We search for the biaxial strain in the (110) plane that brings the mean nearest-neighbour distance of Sn (diamond) to 2.8470 Å, with a tolerance of 0.0010 Å. Each run uses PBEsol in Quantum ESPRESSO 7.5. Only the settings 0, +0.75, +1.5 and +2.25 % are available for runs.

At +2.25 %, the first calculation yields 2.8507 Å. The value so far is too high. Since stretching a crystal usually moves its atoms apart, the next run uses +0.75 %. It gives 2.8383 Å. From the last two runs, a linear estimate gives roughly +1.80 %. The nearest setting is +1.5 %, with a result of 2.8444 Å. The settings +1.5 % and +2.25 % are neighbours, and the target of 2.8470 Å lies between their results. Neither result is within the tolerance. The closest is +1.5 %, with 2.8444 Å. A straight line between the two results reaches the target at about +1.81 %.